The task is to find which of 13 crystals of space group R3 has a band gap of 3.432 eV, to within 0.100 eV. We work through the candidates one by one. The calculations use PBE in SIESTA.

We already have the formation energy for each candidate from earlier calculations. Here they are.

| candidate | formation energy (eV/atom) |
|---|---|
| LuScAlInO6 | −2.83 |
| Co3IrSi4 | −0.58 |
| NiRu3Si4 | −0.58 |
| ScAlIn2O6 | −2.39 |
| Ti3VO6 | −2.92 |
| YGa3O6 | −2.29 |
| Al2CdGeO6 | −2.10 |
| Ru4Ge3Pb | 0.06 |
| Sc3GaO6 | −3.12 |
| AlBi3O6 | −1.48 |
| Co6PdPtSi8 | −0.49 |
| LaGaB2O6 | −2.55 |
| TiRu2BiO6 | −1.41 |

Earlier results for crystals of space group R3 show a trend. Those with a higher formation energy mostly have a smaller band gap. I used this to choose the next candidate.

First we calculate AlBi3O6. It gives 2.189 eV. The value is too low, so the next crystal needs a lower formation energy. We try YGa3O6 (−2.29 eV/atom) and get 2.597 eV. This is too low. So we pick a crystal with a lower formation energy: LuScAlInO6, with −2.83 eV/atom. It gives 3.471 eV. The value is close enough to 3.432 eV. This crystal is the answer.